We want to find the biaxial strain in the (001) plane at which the volume per atom of KNbCl6 (F-43m) reaches 29.635 Å³, within 0.020 Å³. To answer this, we run calculations with PBE+D3(BJ) in VASP 6.6.1. We can only run the calculations at 0, +0.8, +1.6 and +2.4 %.

The first run, at 0 %, gives 29.488 Å³.

So far the result is too low. We know that stretching a crystal usually gives it more volume. This points to +1.6 %, which yields 29.767 Å³.

The last two runs suggest, by a straight line, that the target lies at about +0.84 %. We therefore run at +0.8 %, the closest available choice, and get 29.646 Å³.

The result falls within the tolerance, so no further run is needed.